The question here is simple: which pressure gives GeFe2O4 (spinel) a density of 5.926 g/cm³, to within 0.020 g/cm³? We answer it step by step with r2SCAN calculations in the unnamed plane-wave code. You cannot pick any setting you like, though. A run can be carried out at 0, 3, 6 and 12 GPa only.

A first run at 6 GPa returns 5.779 g/cm³.

So far the value is too low. Since pressure raises the density, the next setting to try is 12 GPa, which gives 5.940 g/cm³. This is within the tolerance, so the search ends here.